**Search over pressure for a target mean nearest-neighbour distance in CaCu2Si2 (I4/mmm)**

For CaCu2Si2 (I4/mmm), we vary the pressure until the mean nearest-neighbour distance matches 2.491 Å within 0.003 Å. All runs use PET-OMat-S in UPET. The available settings are limited to 0, 2, 4, 6 and 8 GPa.

We start at 0 GPa and obtain 2.528 Å. So far the result is too high. From physics, pressure usually brings the atoms closer together. This points to 4 GPa, and the run gives 2.493 Å. The search therefore ends after two runs, since the result falls within the tolerance.